### Picking out a crystal of wanted work function from films with (10-10) faces

Target: a work function of 4.083 eV, within 0.080 eV, from a pool of 12 films with (10-10) faces. Each run covers one candidate, using r2SCAN+rVV10 in the unnamed plane-wave code.

The table below lists the mean nearest-neighbour distance for each candidate, as known from earlier calculations.

| candidate | crystal structure | film | mean nearest-neighbour distance (Å) |
|---|---|---|---|
| NbN(10-10) | NiAs type | 5.2 Å | 2.1333 |
| AlCu3Sn2(10-10) | – | 11 Å, Al at the surface | 2.5159 |
| MgGa3Ni4(10-10) | R-3m | 5.9 Å | 2.3925 |
| Ti3Al2Mo(10-10) | P-3m1 | 11.6 Å | 2.6682 |
| Ni2Cu7(10-10) | P-31m | 11.2 Å | 2.4393 |
| CoS(10-10) | NiAs type | 5.7 Å | 2.2339 |
| CoRe3(10-10) | P6_3/mmc | 9.2 Å | 2.5882 |
| Ca3Ag3SbAs2(10-10) | P-62m | 12.5 Å | 2.7854 |
| SnPb2Te2Se(10-10) | P-3m1 | 3.9 Å | 2.9161 |
| Ba4CdHgSn2(10-10) | R-3m | 8.7 Å | 3.4719 |
| Y(10-10) | hcp | 9.3 Å | 3.4693 |
| Cu3Ge(10-10) | P6_3/mmc | 13.6 Å | 2.5266 |

Among films with (10-10) faces, a larger mean nearest-neighbour distance has mostly gone with a smaller work function in earlier results, and the search uses this as a guide. Starting from AlCu3Sn2(10-10), the calculated work function is 4.345 eV. The value lies above the target. Next is Ti3Al2Mo(10-10), whose mean nearest-neighbour distance of 2.6682 Å is larger, and it gives 4.048 eV. That matches the target of 4.083 eV, and the search among crystals stops here.